### Control of the volume per atom of TiAu4 (I4/m) by biaxial strain in the (110) plane

The target is a volume per atom of 17.025 Å³ ± 0.020 Å³ for TiAu4 (I4/m). The required biaxial strain in the (110) plane is found from r2SCAN+D3(BJ)-ATM runs in the unnamed code. Calculations are available only at 0, +0.8, +1.6 and +2.4 %.

A first calculation at 0 % yields 16.812 Å³. Because stretching a crystal usually gives it more volume, a value that is too low points to +0.8 %. It gives 16.913 Å³.

From a straight line through the last two points, the target lies near +1.69 %. The run at +1.6 %, closest to it, yields 17.024 Å³. The target is reached at +1.6 %, with 17.024 Å³.